## Targeting a given electronic permittivity within crystals that contain titanium

Target: an electronic permittivity of 3.809 within 0.100, among 14 crystals that contain titanium. Each candidate was calculated individually with PBE using VASP 6.6.1. Values of the minimum direct gap from earlier calculations are collected below for all candidates.

```
candidate                  minimum direct gap (eV)
NaLaTi2O6 (P4/mmm)                           2.157
BaTi2PbO6 (Amm2)                             2.783
TiSi2GeN4O2 (P1)                             2.659
BaTi2PbO6 (Pmm2)                             2.642
TiGe2O6 (C222)                               3.970
PbTiO3 (cubic perovskite)                    1.649
Mg2HfTiO6 (P4mm)                             3.178
Rb2TiF6 (P-3m1)                              4.856
Ca2ZrTiO6 (P4mm)                             3.049
CaTi2PbO6 (I4mm)                             2.295
Sr2ZrTiO6 (Fm-3m)                            2.394
BaSrHfTiO6 (F-43m)                           2.405
Ti3GeO8 (P-4m2)                              2.309
Sr2HfTiO6 (Amm2)                             3.158
```

Within crystals that contain titanium, earlier results link a larger minimum direct gap to a lower electronic permittivity in most cases. The candidates were chosen on this basis. For NaLaTi2O6, the first candidate, the calculated electronic permittivity is 6.316. This is above the target, so a crystal with a larger minimum direct gap was chosen next: Sr2HfTiO6, whose minimum direct gap is 3.158 eV. It gives 4.789. A straight line through the last two results puts the target at a minimum direct gap of about 3.800 eV. Of the remaining candidates, TiGe2O6 (3.970 eV) comes nearest and gives 2.973. Since the value falls short of the target, Mg2HfTiO6 was taken next because of its smaller minimum direct gap of 3.178 eV. The result is 3.821. This crystal meets the criterion, and the search stops here.